**Tuning the band gap of MgZnGe2O6 (R3) by biaxial strain in the (0001) plane**

At which biaxial strain in the (0001) plane does MgZnGe2O6 (R3) have a band gap of 4.27 eV, within 0.05 eV? We answer this question with HSE06@PBE calculations in GPAW. The calculations use crystal structures that we relax beforehand with PBEsol. Only the settings 0, +1.5, +3 and +4.5 % are open to us for calculations.

The first run, at 0 %, gives 4.87 eV.

I start at one end of the range, and the result is too high. This leaves settings on one side only. With +1.5 %, the value becomes 4.59 eV.

A linear estimate from the last two points puts the target at about +3.2 %. The closest setting available is +3 %, and it yields 4.25 eV.

The search stops here, with three runs in total, because this value matches 4.27 eV closely enough.